I ran PBE+D3 in CP2K to find the biaxial strain in the (001) plane at which SnO (P4/nmm) reaches a band gap of 0.54 eV. The tolerance was 0.02 eV. At the moment the only settings I can compute are 0, +1.2, +2.4 and +3.6 %.

At 0 %, the first result is 0.20 eV. My first run sat at the very end of the available settings. Its value came out too low. So the search can only move in one direction. I ran +1.2 % next. The result is 0.38 eV. Drawing a straight line through the last two points puts the target near +2.3 %. The nearest setting I can use is +2.4 %. It gives 0.54 eV. That result meets the target within the tolerance. No further runs are needed.